At which pressure does the heat capacity at 300 K of PbSe (rock salt) come to 24.82 J/(K·mol of atoms), within 0.06 J/(K·mol of atoms)? This is found out here by a series of calculations with PBE, carried out in Quantum ESPRESSO. The choice of settings is limited, since a run can be set up only at 0, 2, 4, 6 and 8 GPa.

To begin with, a calculation is made at 0 GPa. It gives 25.89 J/(K·mol of atoms).
The first run was made at an end of the range, and the value obtained was too high. Only the settings on one side therefore remain, so 2 GPa is tried next. It gives 25.31 J/(K·mol of atoms).
The next setting is found with a straight line through the last two runs, which meets the target at about 3.7 GPa. At 4 GPa, the nearest setting available, a value of 25.02 J/(K·mol of atoms) is obtained.
If a straight line is drawn through the last two results, the target is reached at about 5.4 GPa. The run is made at the nearest available setting, 6 GPa, and gives 24.84 J/(K·mol of atoms).
This is within the tolerance, so the search is complete.